Adjustment of pressure to meet a volume per atom specification for Ta3NbCN3 (Cm)

The task is to locate the pressure at which Ta3NbCN3 (Cm) reaches a volume per atom of 13.02 Å³, with a tolerance of 0.03 Å³. Calculations were done with PBEsol in VASP. Runs are available only at 0, 3, 6 and 12 GPa.

The first run, at 6 GPa, gives 12.72 Å³. The value so far is too low. Since pressure lowers the volume per atom, the next run moves to 3 GPa, which gives 12.87 Å³. From the last two points, a linear estimate places the target at about 0.0 GPa. The run at 0 GPa, the closest setting, returns 13.03 Å³. That is within tolerance of the target, so the search stops here.